### Finding the biaxial strain in its plane that gives MoTe2 (single layer) the wanted mean nearest-neighbour distance

For MoTe2 (single layer), the mean nearest-neighbour distance should come to 2.7712 Å, within 0.0010 Å, and the task is to find the biaxial strain in its plane that does this. Calculations are made with PBE in CP2K 2026.2. The setup allows runs at 0, +1.2, +2.4 and +3.6 %, with no settings in between or beyond these.

The first run, at +1.2 %, gives 2.7617 Å. The value so far is too low. Since stretching a crystal usually moves its atoms apart, the next run moves to +3.6 %, which gives 2.7818 Å. From the last two runs, a linear estimate gives +2.3 %. The closest setting available is +2.4 %, and it gives 2.7714 Å. That is close enough to the target of 2.7712 Å, and the search stops after three runs.